Calculations with PBEsol in VASP are used to find the strain along [010] under uniaxial stress at which Si5GeN8 (Pm) attains a mean nearest-neighbour distance of 1.738 Å, to within 0.001 Å. Runs can be carried out at -2.4, -1.2, 0, +1.2 and +2.4 %, and at no other setting.

Starting at +1.2 %, the calculation returns 1.743 Å. It is known that stretching a crystal usually moves its atoms apart. As the result so far is too high, the search moves to 0 %, where the value is 1.742 Å. The direction was correct but the change too small. A run further on, at −2.4 %, yields 1.733 Å. Following a straight line through the two latest results leads to about −1.1 %. The nearest setting, −1.2 %, produces 1.738 Å. With the result inside the tolerance, the search is complete after four runs.